**Protocol: the biaxial strain in the (0001) plane needed for a target maximum zone-centre phonon frequency without LO shift of La2O3 (P-3m1)**

The question is at which biaxial strain in the (0001) plane the maximum zone-centre phonon frequency without LO shift of La2O3 (P-3m1) reaches 439.0 cm⁻¹, within 0.7 cm⁻¹. I answer it with PBEsol calculations in VASP. The protocol allows runs at -3, -1.5, 0, +1.5 and +3 % and at no other settings.

The first run, at −3 %, gives 445.6 cm⁻¹.

The first run, at the extreme end of the available settings, gave a result that was too high, so only the settings on one side of it remain. I continue with 0 %, which gives 438.8 cm⁻¹.

This is close enough to 439.0 cm⁻¹, so no further run is needed.

Interpolated between the runs, the value of exactly 439.0 cm⁻¹ lies at about −0.09 %.